The lattice parameter a of Ru (fcc) should come to 3.7711 Å, within 0.0005 Å. The question is which share of Ru replaced by Rh achieves this. Runs with PBEsol in VASP are used to find out. The search is limited to 0, 25, 50, 75 and 100 %. Runs cannot be made at any other setting.

The opening run uses 75 %. It yields 3.7748 Å.

Too high so far. To find the direction, the next run is at 25 %. The result is 3.7685 Å.

The last two runs suggest, on a straight line, a setting of about 46 %. The nearest available one is 50 %. At 50 %, the value is 3.7708 Å.

That is close enough to 3.7711 Å. No further runs are needed.